This search runs through 11 crystals of space group P2_1/m one at a time, calculating the Young's modulus with rVV10 in the unnamed plane-wave code, until one gives 102 GPa within 3 GPa. Earlier calculations give the formation energy of each candidate:

\begin{tabular}{lr}
\hline
candidate & formation energy (eV/atom) \\
\hline
ThS3 & -1.691 \\
ReWTeS3 & -0.442 \\
HfIn2Se3 & -0.808 \\
WMoTeS3 & -0.698 \\
MoO3 & -2.086 \\
Ge2SeS & -0.345 \\
ThSe3 & -1.339 \\
Sn3Se3S & -0.420 \\
WSnTeS3 & -0.319 \\
PbH9C3I & -0.129 \\
WMoO6 & -2.174 \\
\hline
\end{tabular}

The choice of the next candidate follows a trend from earlier results for crystals of space group P2_1/m: where the formation energy is higher, the Young's modulus is mostly lower.

First, WMoTeS3 is calculated. Result: 78 GPa.

Too low. A crystal with a lower formation energy is chosen, ThSe3 (−1.339 eV/atom), and gives 40 GPa.

ThSe3 moved the value away from the target. The formation energy is therefore not the only factor, and the search continues. Since the value is below the target, the search moves to a lower formation energy. MoO3, at −2.086 eV/atom, yields 103 GPa.

The crystal meets the criterion, so no further candidate is needed. Total: three runs.